The question addressed here is at which pressure the volume per atom of MoSiC2 (P-4m2) reaches 11.02 Å³, within 0.02 Å³, and it is answered by LDA calculations in CP2K 2026.2. Calculations are available only at 0, 2.5, 5 and 7.5 GPa, so the answer can be given only in terms of these settings.

At 0 GPa, the initial run produces 11.37 Å³. The present value is too high. Given that pressure lowers the volume per atom, the appropriate step is towards 2.5 GPa, and the run at that setting returned 11.25 Å³. A linear estimate based on the last two runs puts the target near 7.3 GPa. Since the closest setting available is 7.5 GPa, the run is made there, with a result of 11.02 Å³. The result is thus within the tolerance, which concludes the search after three runs.